We search for the share of Pt replaced by Ni at which the density of PtAs2 (Pa-3) reaches 9.2 g/cm³ within 0.2 g/cm³, computing each run with PBEsol in the unnamed plane-wave code. Runs are possible only at 0, 25, 50, 75 and 100 %, and the search therefore stays within this set.

We start at 25 % and obtain 10.0 g/cm³.

Too high. A single run gives no direction, so we add a run at 50 %, which yields 9.2 g/cm³. The value falls within the tolerance. We stop the search.